Aim: among 14 crystals that contain lithium, find one with an entropy at 298 K of 39.0 J/(K·mol of atoms), within 0.8 J/(K·mol of atoms). Candidates are calculated one by one with PBEsol in Quantum ESPRESSO. Below, the mean atomic mass of each candidate, known in advance.

| candidate | structure | mean atomic mass (u) |
|---|---|---|
| LiZnSb | half-Heusler | 64.69 |
| Li2O | antifluorite | 9.96 |
| LiYTe2 | R-3m | 87.76 |
| LiAlCu2 | Heusler | 40.25 |
| LiAlAu2 | Heusler | 106.97 |
| LiGa2Pt | Heusler | 85.37 |
| LiAu3 | Cu3Au type | 149.46 |
| LiPd2Ge | Heusler | 73.10 |
| K2Li2SeS | Imma | 33.85 |
| Li2GaRh | F-43m | 46.63 |
| NaLiNb2O6 | R3 | 31.17 |
| LiAlGe | half-Heusler | 35.52 |
| LiAlAg2 | Heusler | 62.42 |
| LiMgPdSn | F-43m | 64.09 |

The choice is guided by earlier results for crystals that contain lithium: a higher mean atomic mass has mostly come with a higher entropy at 298 K.

The search starts with K2Li2SeS, which gives 31.5 J/(K·mol of atoms).

The result is too low. Next comes LiPd2Ge, whose mean atomic mass is higher (73.10 u). It gives 33.1 J/(K·mol of atoms).

To go up, the next choice is LiAlAu2, whose mean atomic mass of 106.97 u is higher. It gives 36.3 J/(K·mol of atoms).

Linear estimate: a mean atomic mass of about 135.55 u. Nearest remaining candidate LiAu3 (149.46 u), result 38.7 J/(K·mol of atoms).

With this result the search has found its crystal, after four runs.